Our target is a formation energy of −2.9434 eV/atom, with a tolerance of 0.1000 eV/atom, somewhere among 15 crystals that contain aluminium. We calculate the candidates one by one with PBEsol in VASP 6.6.1. For each candidate, the volume per atom is already available from earlier calculations. The values are as follows.

| candidate | structure | volume per atom (Å³) |
|---|---|---|
| Ti2Al12WMo | P4/mmm | 15.098 |
| AlPd2Ir2As | P4mm | 15.363 |
| GaAlN2 | P-4m2 | 10.915 |
| TaAl5CuMo | P4/mmm | 14.915 |
| AlIn2Sb2N | P3m1 | 25.595 |
| ZnAlAsSe | R3m | 22.647 |
| LiAl2Cu | P-3m1 | 18.593 |
| AlB2Sb2As | P3m1 | 19.671 |
| NaLuAl4 | Pm | 20.045 |
| TiAl3O6 | R3 | 9.067 |
| Y2Sc4Al3InN10 | C2/m | 11.140 |
| Mg6ScAl2GaO12 | Pm | 11.177 |
| AlCuIN | R3m | 17.930 |
| Lu6AlGaO12 | R-3 | 12.518 |
| BaAlGaO3F2 | P-62c | 12.986 |

In earlier results for crystals that contain aluminium, the formation energy has mostly been higher where the volume per atom is larger, so the volume per atom serves as a guide for picking candidates. First up is AlPd2Ir2As, with a result of −0.3171 eV/atom. That is too high, so the next candidate has a smaller volume per atom: TiAl3O6, with 9.067 Å³. It gives −3.0198 eV/atom. This crystal therefore meets the target of −2.9434 eV/atom, and the search is complete after two runs.